The aim is to find the biaxial strain in the (001) plane at which the minimum direct gap of Lu4NbAlO10 (Cc) reaches 3.80 eV, within 0.01 eV, using PBE calculations in VASP. Runs are possible only at the following settings: 0, +1.5, +3 and +4.5 %.

The search begins at 0 %, which gives 3.61 eV. Too low at the extreme setting means the remaining settings are all on one side. The next run uses +1.5 % and returns 3.66 eV. The linear estimate through the last two points is about +5.7 %. At +4.5 %, the nearest setting available, the result is 3.81 eV. With this result inside the tolerance, no further runs are needed.